# Search over biaxial strain in the (100) plane for the strain normal to the plane of LiSbS2 (C2/c)

Which biaxial strain in the (100) plane brings the strain normal to the plane of LiSbS2 (C2/c) to 0.29 %, within 0.06 %? PBEsol calculations in VASP are made at several settings to find out. Runs are available only at -1, -0.5, +0.5 and +1 %.

At +0.5 %, the first result is -0.28 %. It is known that a crystal that is stretched in a plane usually gets thinner across it. The value so far being too low, -1 % was chosen next and gave 0.63 %. A straight line through the last two runs reaches the target at about -0.44 %. The nearest available setting, -0.5 %, gives 0.28 %. The target of 0.29 % is met within the tolerance, and the search is complete.